# A search over pressure for a given mean nearest-neighbour distance in Al (fcc)

The question is at which pressure the mean nearest-neighbour distance of Al (fcc) reaches 2.812 Å, to within 0.003 Å. We answer it by calculation with r2SCAN in GPAW 26.7.0. The calculations are limited to a fixed set of settings, namely 0, 1.5, 3, 4.5 and 6 GPa, and no values in between are available.

The first run, at 4.5 GPa, gives 2.784 Å. The value so far is too low. Since pressure usually brings the atoms closer together, the next setting should lie on the side this indicates, and so we take 3 GPa, which gives 2.797 Å. The straight line through the two most recent results crosses the target close to 1.3 GPa. So we run at 1.5 GPa, the nearest setting, and get 2.810 Å. That lies within the tolerance of the target, so the search ends here.